Determination of the thickness of a film with (100) faces that gave BaAl2Te4 (I422) the wanted electron affinity

For BaAl2Te4 (I422), the thickness of a film with (100) faces was sought at which the electron affinity equalled 3.45 eV to within 0.03 eV. All runs used HSE06 in VASP. The crystal structures had been relaxed with PBEsol beforehand. Runs were possible only at 4.2, 8.5, 12.7 and 16.9 Å.

The starting point was 4.2 Å. The result was 2.89 eV. The search started from an end setting, where the value was found to be too low. This left settings on one side only. 8.5 Å followed and yielded 3.14 eV.

The step had not gone far enough. Going on to 12.7 Å gave 3.34 eV. Moving further in the same direction, a run at 16.9 Å yielded 3.45 eV. This satisfied the target value, 3.45 eV, within the tolerance. The search was stopped after four runs.

All runs from the steps above were collected in the table below, earliest first.

| thickness (Å) | electron affinity (eV) |
|---|---|
| 4.2 | 2.89 |
| 8.5 | 3.14 |
| 12.7 | 3.34 |
| 16.9 | 3.45 |